Out of 9 films that contain tin we seek one whose work function is 4.05 eV to within 0.03 eV, computing the work function for one candidate at a time with WC in SIESTA 5.4.2. Before the search starts, the mean nearest-neighbour distance of the candidates is already available from earlier calculations. The values are collected here.

```
candidate         crystal structure                     film  mean nearest-neighbour distance (Å)
AgAu2Sn(100)                      –   7 Å, Au at the surface                               2.9055
InSn(010)                         –  10 Å, In at the surface                               3.2047
Si3Sn3S2O10(010)                  –   10 Å, S at the surface                               1.9035
PtSn2(111)                 fluorite                   11.2 Å                               2.7716
CuSn4(110)                     Ccce                    8.3 Å                               2.6818
BaNa2Zn6Sn6(100)                  –   7 Å, Na at the surface                               2.8533
Ag3Sn(100)                        –   7 Å, Ag at the surface                               2.9167
GeSnTe2(110)                 P4/mmm                   15.3 Å                               2.9520
Cu2SnTe3(010)                  Imm2                   19.3 Å                               2.5926
```

A guide for the search comes from earlier results for films that contain tin. Within this group, a larger mean nearest-neighbour distance mostly goes with a smaller work function. Candidate 1 is InSn(010), giving 3.87 eV. Because the last result falls short of the target, GeSnTe2(110) is taken next for its smaller mean nearest-neighbour distance of 2.9520 Å. Its result is 4.05 eV. This crystal is the one that was looked for, so the search ends here.